### Identification of a crystal with a target band gap among crystals of space group I-42d

The aim was to find which of 11 crystals of space group I-42d has a band gap of 0.673 eV to within 0.070 eV. Candidates were calculated one after another with the unnamed code at the HSE06 level. Prior to these calculations, all structures were relaxed at the r2SCAN level.

The candidates are listed below together with their known mean atomic mass.

```
candidate	mean atomic mass (u)
ZnSnN2	53.0
Sn3Bi	141.3
ZnSnSb2	106.9
GeSn3	107.2
ZnSiAs2	60.8
Sn3Sb	119.5
SiSn3	96.1
ZnSnAs2	83.5
InSn3	117.7
ZnSiSb2	84.2
ZnSnP2	61.5
```

For crystals of space group I-42d, earlier results indicate that the band gap is mostly smaller when the mean atomic mass is higher. This relation was applied in selecting the candidates. For ZnSnSb2, the first candidate, the band gap was calculated as 0.491 eV. As the value was too low, SiSn3 was taken next because of its lower mean atomic mass of 96.1 u. A value of 0.000 eV was obtained. The value for SiSn3 runs against the assumed trend and lies further from the target, which shows that more than the mean atomic mass is involved. Further candidates were considered. Since the value fell short of the target, ZnSnP2, with a lower mean atomic mass of 61.5 u, was calculated next, yielding 1.678 eV. According to a linear estimate, the target corresponded to a mean atomic mass of about 82.2 u. The next candidate was ZnSnAs2 (83.5 u), which gave 0.698 eV. Agreement within the tolerance was thereby obtained, and the search among the crystals was ended after four runs.